For MoSeS (single layer), we look for the biaxial strain in its plane that brings the minimum direct gap to 3.2 eV, within 0.1 eV. Each setting is calculated with PBE0@PBE, using GPAW. Before these calculations, the structures had been relaxed with PBEsol. Only the following settings can be run: -2, -1, 0, +1 and +2 %.

A first calculation at +1 % gives 2.7 eV. Too low. One run alone does not tell which way to move, so a second run follows at +2 %, giving 2.6 eV. The value moved further from the target, so the next setting, 0 %, lies on the other side. It gives 2.9 eV. A linear estimate through the two latest runs points to about -2.0 %. Taking the nearest setting, -2 %, we obtain 3.2 eV. The result falls within the tolerance. No further runs are needed.